Which of the films with (10-10) faces has the wanted surface energy

Which of 13 films with (10-10) faces has a surface energy of 1.835 J/m², within 0.060 J/m²? The surface energy is calculated for one candidate at a time, with PBEsol in GPAW 26.7.0.

Earlier calculations report the mean nearest-neighbour distance for all candidates. The values are collected in the following table.

```
candidate       crystal structure    film  mean nearest-neighbour distance (Å)
CuAuSn2(10-10)              P-3m1   7.3 Å                               2.6292
CuI(10-10)               wurtzite   7.3 Å                               2.5138
InAg3(10-10)                P-3m1   7.8 Å                               2.8271
Li5Al4(10-10)               P-3m1  15.4 Å                               2.6967
MoC(10-10)              NiAs type  10.0 Å                               2.1333
GeTe(10-10)             NiAs type   7.4 Å                               2.7801
AlCo(10-10)                  R-3m   4.6 Å                               2.3613
Pb3SeS2(10-10)              P-3m1  14.6 Å                               2.8006
Cu5Pt(10-10)                P-3m1   4.5 Å                               2.4474
MnBi(10-10)             NiAs type   7.3 Å                               2.7409
Pd(10-10)                P6_3/mmc   7.1 Å                               2.6841
RhTe2(10-10)            CdI2 type  13.5 Å                               2.5849
MnNiTe2(10-10)              P-3m1  13.9 Å                               2.6115
```

We choose candidates using a trend in earlier results for films with (10-10) faces. In these, the surface energy is mostly lower when the mean nearest-neighbour distance is larger.

First, MnBi(10-10) is calculated. The result is 0.830 J/m². The value falls short of the target. Cu5Pt(10-10), whose mean nearest-neighbour distance is smaller at 2.4474 Å, is calculated next. It gives 1.851 J/m². This crystal is the one we looked for. The search ends here.